K3SbS4 (I-43m): adjusting thickness of a film with (001) faces to reach a required mean nearest-neighbour distance

We seek the thickness of a film with (001) faces for which the calculated mean nearest-neighbour distance of K3SbS4 (I-43m) equals 2.6485 Å within 0.0005 Å. All runs use PBEsol in VASP. For this question, the available settings are 7.7, 11.5, 15.3 and 19.2 Å only.

We begin at 11.5 Å, which yields 2.6451 Å. The value is too low. To learn which way it moves, a second run is made at 19.2 Å, and the result is 2.6484 Å. The target is reached within the tolerance after two runs, and the search ends here.